# Choosing the pressure at which CaTe (rock salt) attains a required volume per atom

At which pressure does the volume per atom of CaTe (rock salt) reach 27.45 Å³, to within 0.20 Å³? Calculations with PBEsol in GPAW are used to find out. Only the settings 0, 2, 4, 6 and 8 GPa are available for calculation.

The search starts at 2 GPa. The result there is 29.85 Å³. The value so far is too high. Since pressure lowers the volume per atom, the next setting to try is 4 GPa, which gives 28.73 Å³.

Drawing a straight line through the last two results, we expect the target at about 6.3 GPa. The nearest setting we can use is 6 GPa. It gives 27.79 Å³. The last step went the right way but not far enough, so the next run is at 8 GPa, further on. It gives 26.98 Å³. The target of 27.45 Å³ lies between the results for 6 GPa and 8 GPa, which are neighbouring settings, yet neither result falls within the tolerance. The closer of the two is 6 GPa, with 27.79 Å³. A straight line between the two results reaches the target at about 6.8 GPa.